**Which of the crystals that contain platinum reaches the wanted Fermi velocity**

Using VASP with PBE, the workflow calculates the Fermi velocity of 11 crystals that contain platinum one by one until it finds a value of 8.7 ×10⁵ m/s, within 0.2 ×10⁵ m/s. Earlier calculations already provide the volume per atom for every candidate, and these values are collected in the following table.

| candidate | volume per atom (Å³) |
|---|---|
| AlCu2Pt (C2/m) | 13.509 |
| Pt2Mo (Immm) | 15.381 |
| ZnCdPt2 (P4/mmm) | 16.074 |
| FeNi2Pt (P4mm) | 12.485 |
| GaCuPt (half-Heusler) | 16.235 |
| AlCuAgPt (Pmmm) | 14.806 |
| NbPt2 (Immm) | 16.075 |
| Ti2PtMo (Heusler) | 15.509 |
| FeNi2Pt (P-6m2) | 12.623 |
| AlCoNiPt (Pmmm) | 12.703 |
| PtW (P4/mmm) | 15.591 |

Since, among crystals that contain platinum, the Fermi velocity has mostly been higher where the volume per atom is larger, the workflow takes this into account when choosing the next candidate.

Beginning with PtW, the workflow obtains a Fermi velocity of 4.4 ×10⁵ m/s.

This is too low, so the next candidate should have a larger volume per atom. The choice is GaCuPt, whose volume per atom is 16.235 Å³, and it gives 8.8 ×10⁵ m/s.

The result matches the target of 8.7 ×10⁵ m/s within the tolerance, so the search stops with this crystal.